Identification of a crystal with a specified formation energy among crystals that contain zinc

The search concerns which of 12 crystals that contain zinc has a formation energy of -0.7792 eV/atom to within 0.0600 eV/atom. Candidates are evaluated one by one using PBE in Quantum ESPRESSO 7.5.

Below, the candidates are given with the volume per atom known from earlier calculations.

\begin{tabular}{lrr}
\hline
candidate & structure & volume per atom (Å³) \\
\hline
Zn2SO4 & P2/c & 14.78 \\
ZnCd3Te4 & P-43m & 34.58 \\
Mg3ZnO4 & P2\_1/m & 9.73 \\
ZnAu3 & Cu3Au type & 17.13 \\
MgZn2Cd2Te5 & R3m & 33.15 \\
ZnWO4 & P2/c & 11.40 \\
ZnO & P4\_2/mmc & 12.38 \\
MgZnO2 & Cmmm & 12.78 \\
MgZnSi2N4 & Pc & 10.70 \\
MgZn2O3 & P3m1 & 12.30 \\
MnZn4S5 & P3m1 & 20.52 \\
ZnPbSe2 & I4/mcm & 24.08 \\
\hline
\end{tabular}

In previous results for crystals that contain zinc, the volume per atom and the formation energy tend to rise together, so a larger volume per atom is taken to indicate a higher formation energy when candidates are selected.

1. MgZnO2 is calculated first and gives -2.0031 eV/atom.
2. A larger volume per atom is sought next because the value is too low, and ZnPbSe2, with a volume per atom of 24.08 Å³, gives -0.4794 eV/atom.
3. A linear estimate from the last two results puts the target near a volume per atom of 21.86 Å³. The nearest remaining candidate, MnZn4S5, with 20.52 Å³, yields -0.7575 eV/atom.

The target of -0.7792 eV/atom is thus met by this crystal, and no further candidates were examined.